We want to find the thickness of a film with (0001) faces at which the work function of Mg (hcp) comes to 3.800 eV, to within 0.009 eV, using PBEsol calculations in VASP 6.6.1. The available settings are 7.7, 10.3, 12.8 and 15.4 Å, and any answer must come from this list.

At 7.7 Å, the starting point, the result is 3.891 eV. The first run already used the setting at the end of the range, and its value came out too high. Only settings on one side remain, so the next run used 12.8 Å, which gave 3.751 eV.

Since the results at 7.7 Å and 12.8 Å bracket the target, we chose 10.3 Å, which lies between them, and obtained 3.800 eV. This result is inside the tolerance, so the search is complete.